# Worked exercise: setting the minimum direct gap of ZrHfN2O (Cm) through the biaxial strain in the (010) plane

We wanted to find the biaxial strain in the (010) plane at which the minimum direct gap of ZrHfN2O (Cm) came to 2.377 eV, within 0.008 eV, and answered this with r2SCAN calculations in VASP 6.6.1. Runs could be carried out only at 0, +1.5, +3 and +4.5 %, so the search was restricted to these settings.

We began at 0 % and obtained 2.429 eV. With the first run at the end of the available range and its result too high, every remaining candidate lay on one side. We took +1.5 % next and obtained 2.373 eV. This was within the tolerance of the target, and the search ended after two runs. Had we wanted exactly 2.377 eV, interpolation between the runs suggested a setting of about +1.39 %.